# Density of ZrHf2TiN4 (Cmmm) as a function of pressure

At which pressure does the density of ZrHf2TiN4 (Cmmm) reach 10.72 g/cm³, within 0.01 g/cm³? Calculations with PBEsol in VASP are used to find out. Runs can be done only at 0, 2, 4 and 8 GPa, and at no other settings.

First up is 4 GPa, giving 10.59 g/cm³.

So far the result is too low, and pressure raises the density. That points to 8 GPa, and the run there gives 10.72 g/cm³.

Close enough to 10.72 g/cm³, so no further runs are needed.